At which biaxial strain in the (010) plane does the density of Fe3CoB4 (Pm) come to 7.394 g/cm³, within a tolerance of 0.010 g/cm³? This is established through calculations with MACE-MPA-0 using MACE. For this purpose, computations are limited to the values -3.6, -2.4, -1.2 and 0 %.

The first run, at 0 %, gives 7.216 g/cm³.

The result so far is too low. The relation that stretching a crystal usually lowers its density determines the side on which the search continues, and the calculation at -2.4 % yields 7.388 g/cm³.

The result is therefore close enough to the target of 7.394 g/cm³, and the search ends after two runs.